The aim is to find the thickness of a film with (10-11) faces at which As3P (R-3m) has a mean nearest-neighbour distance of 2.385 Å, to within 0.001 Å. The runs use PET-OMAD-S in UPET. The settings available for the runs are 5.4, 10.8, 16.2 and 21.7 Å, and no others.

The first run, at 5.4 Å, gives 2.376 Å.

The value from the first run, made at the extreme setting, is too low. With only one direction left, we take 10.8 Å next. The result is 2.385 Å.

This meets the target of 2.385 Å within the tolerance. The search is complete.